To find the share of O replaced by S at which the volume per atom of BaTiO3 (cubic perovskite) is 18.997 Å³, within 0.500 Å³, I ran a series of calculations with r2SCAN in the unnamed plane-wave code. Bear in mind that the calculations can be set up at 0, 33.3, 66.7, 83.3 and 100 % and at no other settings.

To begin with I tried 33.3 %, which gave 16.151 Å³. This was below the target, but with only one run I could not tell which direction to take, so I tried 66.7 % next and got 19.256 Å³. Since this lies within the tolerance, the search was complete after two runs.